To find which of 8 crystals of space group Cm has a minimum optical phonon frequency of 112.81 cm⁻¹ within 3.00 cm⁻¹, I calculated the candidates one by one with PET-OMat-S+D3(BJ) in UPET.

The following table lists the mean atomic mass of each candidate, which was known before the search.

| candidate | mean atomic mass (u) |
|---|---|
| YSc2GaN4 | 38.1 |
| B2PN | 16.7 |
| Bi5SbTe8Se | 151.1 |
| Zr2Hf3SeS9 | 72.4 |
| MgPbBr2Cl2 | 77.0 |
| Bi6Te4Se3S2 | 137.7 |
| Ga2In2Se3S | 79.8 |
| GeSn2Se5S | 81.9 |

In earlier results for crystals of space group Cm, the ones whose mean atomic mass is higher mostly have a minimum optical phonon frequency that is lower. This trend, which I apply only within crystals of space group Cm, guided the choice.

The minimum optical phonon frequency of Bi5SbTe8Se, the first candidate, is 34.88 cm⁻¹. The value is below the target. Moving to a lower mean atomic mass, I calculated GeSn2Se5S, whose mean atomic mass is 81.9 u, and found 52.11 cm⁻¹. To raise the result, I turned to YSc2GaN4, which has a lower mean atomic mass of 38.1 u. Its result is 110.93 cm⁻¹. This crystal is therefore the one I was looking for.